**A target Young's modulus among crystals that contain scandium**

Here 16 crystals that contain scandium are searched for a Young's modulus of 481 GPa, within 10 GPa, with one candidate at a time calculated by LDA in VASP 6.6.1.

Values of the volume per atom for all candidates are available from earlier calculations and appear below.

```
candidate  structure  volume per atom (Å³)
ScTiN2        P4/mmm                  9.92
YSc2AlN4        Pmmm                 11.08
ScZnAlO4         R3m                 10.50
Sc3AlSi        Pm-3m                 23.23
YScInN3         Imm2                 12.43
ScInN2          C2/m                 11.60
ScInSi2O7         C2                 11.51
ScInO3           R-3                 11.85
Sc3TiN4        Pm-3m                 10.38
ScGaIn2O6         R3                 11.38
Sc2AlGaO6      P-6m2                 10.40
Sc2AlInN4       Pmmm                 10.64
ScInCu2O4       C2/m                 12.80
Cs2NaScF6      Fm-3m                 15.83
Li5ScTeN2     P4/mmm                 14.73
Sc3AuN         Pm-3m                 16.02
```

The choice is guided by earlier results for crystals that contain scandium: in these, a larger volume per atom mostly comes with a lower Young's modulus.

To begin with, ScInN2 is calculated and yields 302 GPa. With the result below the target, Sc3TiN4 is chosen for its smaller volume per atom of 10.38 Å³. It gives 461 GPa. Since the result is too low, the next candidate has a smaller volume per atom. This is ScTiN2, at 9.92 Å³, and it gives 481 GPa. Since this is within the tolerance of the target value, this crystal is the one that was looked for, found after three runs.